Goal: find the strain along a shortest lattice vector under uniaxial stress at which ZrHf2Se2S4 (single layer) has a minimum direct gap of 1.43 eV, give or take 0.01 eV. Method: r2SCAN in VASP. For this check, the available settings are 0, +0.8, +1.6 and +3.2 %, so the answer has to come from one of those.

Run 1 at +3.2 % comes out at 1.55 eV. The value from the first run is too high, and that run used the end setting of the range. So the only settings worth trying are on the opposite side. With +1.6 % the result is 1.50 eV. The last two runs, joined by a straight line, hit the target at roughly −0.64 %. 0 % is the nearest setting I can use, and it gives 1.35 eV. A straight line through the last two runs reaches the target at about +0.85 %. The nearest available setting is +0.8 %, which gives 1.43 eV. That is within the tolerance, so the search stops here.

A summary of each run follows, listed in the order it was done.

| strain (%) | minimum direct gap (eV) |
|---|---|
| 3.2 | 1.55 |
| 1.6 | 1.50 |
| 0 | 1.35 |
| 0.8 | 1.43 |